Which of 12 crystals of four elements has a longitudinal speed of sound of 7.4 km/s, to within 0.2 km/s? To answer this, the longitudinal speed of sound is calculated with PET-OMAD-S in UPET for one candidate at a time. The table below lists the volume per atom of each candidate, taken from earlier calculations.

```
candidate    structure  volume per atom (Å³)
Al2In6AsP7        P3m1                24.429
Li3PSe2S2        P-42m                20.735
Nb3VSiC3          P3m1                11.738
GaIn3As2N2       P-4m2                19.960
Ta2NbCN2            Pm                11.494
GaAuPdSb          P3m1                19.481
Sc2AlBN4        P4/mmm                 9.560
Na3As2PI2         Fmm2                32.151
ZnSnSbP             Cc                26.148
RbLaAl2As2          Pm                31.819
HfTi2SiC4         P3m1                12.867
Al2Ga5As4P3        R3m                21.634
```

For crystals of four elements, earlier results suggest that a larger volume per atom usually accompanies a lower longitudinal speed of sound, and the candidates are chosen with this in mind. For GaAuPdSb, the first candidate, the calculation yields 3.6 km/s. Being too low, this value points to a crystal with a smaller volume per atom. Sc2AlBN4, with 9.560 Å³, is calculated next and gives 9.9 km/s. The last two results, joined by a straight line, point to a volume per atom of about 13.497 Å³. This is best matched among the remaining candidates by HfTi2SiC4 (12.867 Å³), for which the value is 6.2 km/s. A straight line through the preceding two results meets the target at a volume per atom of approximately 11.794 Å³. The candidate closest to this is Nb3VSiC3, with 11.738 Å³, and it yields 7.5 km/s. This crystal thus satisfies the criterion, and the search ends here.